This search targets a Drude plasma energy of 8.784 eV (within 0.010 eV) for Ru (hcp), varying the strain along [1-100] under uniaxial stress. All runs use r2SCAN+D3(BJ)-ATM in the unnamed plane-wave code. Runs can be performed at 0, +1.2, +2.4 and +3.6 %, but not at any intermediate setting.

We start at 0 %, which gives 9.038 eV. A value that is too high at an end setting leaves only one direction open. Moving that way, we try +1.2 % next and find 8.973 eV. We moved in the right direction but fell short, and try +2.4 % next. It gives 8.886 eV. A straight line through the last two runs reaches the target at about +3.8 %. The nearest available setting, +3.6 %, gives 8.791 eV. This lies within the tolerance, which completes the search.